The question was at which biaxial strain in the (001) plane the density of TiO2 (P4_2/mnm) reaches 4.396 g/cm³, within 0.004 g/cm³. It was answered by calculations with LDA in CP2K. Calculations are restricted to the settings -0.5, 0, +0.5 and +1 %, and no others can be run.

A first run was made at +0.5 % and gave 4.366 g/cm³. It is known that stretching a crystal usually lowers its density. With the current value too low, the search was therefore moved to 0 %, where 4.395 g/cm³ was found. The tolerance is met by this value, so the search was concluded.